Among 11 crystals of space group Im-3m, the aim is to find one whose Young's modulus is 311 GPa, within 10 GPa. Each candidate is calculated in turn with r2SCAN using the unnamed code. Earlier calculations give the volume per atom of each candidate, as listed below.

| candidate | volume per atom (Å³) |
|---|---|
| Al4Rh3Ru | 13.168 |
| Ba3CaTi4O12 | 12.418 |
| Al4Co3Ru | 11.835 |
| Th4As3P | 23.898 |
| Al3GaCo4 | 11.310 |
| Th4AsP3 | 22.992 |
| Li4MgHg3 | 17.873 |
| K4I3Cl | 36.820 |
| WMo3O12 | 13.625 |
| Y3ScCu4 | 19.838 |
| Sc4AlRu3 | 16.951 |

The choice is guided by a trend seen in earlier results for crystals of space group Im-3m: those with a larger volume per atom mostly show a lower Young's modulus.

1. The first candidate is Sc4AlRu3, with a Young's modulus of 159 GPa.
2. Since the value is too low, the search turns to a smaller volume per atom, choosing Al3GaCo4 (11.310 Å³). It gives 312 GPa.

This is the crystal the search was looking for, found after two runs.